**Search among crystals that contain gallium for a set effective electron mass**

Among 11 crystals that contain gallium, one with an effective electron mass of 0.250 mₑ (tolerance 0.010 mₑ) is sought. The effective electron mass is calculated candidate by candidate using RPBE in GPAW 26.7.0. The geometries come from an earlier relaxation with PBEsol. Each candidate's band gap is already known from earlier work and is given in the table below.

| candidate | structure | band gap (eV) |
|---|---|---|
| YAl2Ga4InN8 | Cm | 1.760 |
| AlGa2InO6 | Cm | 2.340 |
| ScAl2GaO6 | R3 | 4.862 |
| LuGaO3 | P6_3/mmc | 2.526 |
| Al2GaIn3As3P3 | Cm | 0.664 |
| ScGa3In2N6 | Pm | 0.648 |
| ScGa2InO6 | Cm | 2.510 |
| Al5Ga2InSb2As6 | Pm | 0.729 |
| ScGaN2 | P3m1 | 2.573 |
| AlGa3In2N6 | P31m | 1.364 |
| AlGaIn2O6 | R3 | 2.297 |

Among crystals that contain gallium, a larger band gap has mostly gone with a larger effective electron mass in earlier results. The search uses this to pick the next candidate. First, AlGaIn2O6 is calculated: 0.234 mₑ. The value is below the target. The next candidate has a larger band gap: ScGa2InO6, at 2.510 eV, which gives 0.303 mₑ. Since this lies above the target, the next candidate is AlGa2InO6, with a smaller band gap of 2.340 eV. It gives 0.254 mₑ. The search is complete after three runs, as this is the crystal sought.